At what strain along [0001] under uniaxial stress does the band gap of GaAlN2 (R-3m) come to 2.16 eV, within 0.01 eV? Calculations with PBE in VASP 6.6.1 answer this. The runs are restricted to -0.8, 0, +0.8 and +1.6 %.

Run one, at 0 %, gives 2.14 eV. As the value is too low and the trend unknown, a second run at -0.8 % yields 2.16 eV. This is within the tolerance of the target, and the search ends.